The aim is to find the biaxial strain in the (001) plane that brings the mean nearest-neighbour distance of Nb3Sn (Pm-3n) to 2.693 Å, to within 0.006 Å. Each run is a calculation with PBEsol in the unnamed plane-wave code. Calculations are available only at 0, +0.5, +1 and +1.5 %.

The first run, at 0 %, gives 2.707 Å.

The search began at the end of the range of settings, where the result came out too high. This leaves settings on one side only. With +0.5 % the calculation gives 2.677 Å.

The search ends without a match. Between 0 % and +0.5 %, two adjacent settings, the result crosses the target of 2.693 Å, although neither comes within the tolerance. Of the two, 0 % comes closest with 2.707 Å. Interpolating linearly gives a setting of about +0.23 %.